## Finding the pressure that gives ZnS (zinc blende) a wanted volume per atom

At which pressure does the volume per atom of ZnS (zinc blende) reach 20.1 Å³, within 0.1 Å³? To answer this, calculations with PBE in SIESTA are run at several settings. The settings available for the runs are limited to 0, 1.5, 3 and 6 GPa.

The search opens with a run at 0 GPa, and the result is 20.5 Å³.

The result up to this point is too high. It is known that pressure lowers the volume per atom, so the setting has to be shifted accordingly, and with 1.5 GPa the calculation gives 20.1 Å³.

This meets the target of 20.1 Å³ within the tolerance, and so the search is finished.